### The density of AlFe2Sn (Heusler) as a function of the biaxial strain in the (001) plane

Using PBEsol in the unnamed plane-wave code, we seek the biaxial strain in the (001) plane for which the density of AlFe2Sn (Heusler) comes to 8.41 g/cm³, allowing a tolerance of 0.02 g/cm³. Because the runs could be performed only at -2, -1, 0, +1 and +2 %, the search for the wanted value is restricted to these settings.

The first run, at 0 %, gives 8.24 g/cm³.

The value so far was too low. Because stretching a crystal usually lowers its density, the next run used −1 %, which gave 8.33 g/cm³.

A linear estimate from the last two runs points to about −1.9 %, so we run at −2 %, the closest available setting, and obtain 8.41 g/cm³.

The value is therefore acceptable, and the search concludes after three runs in total.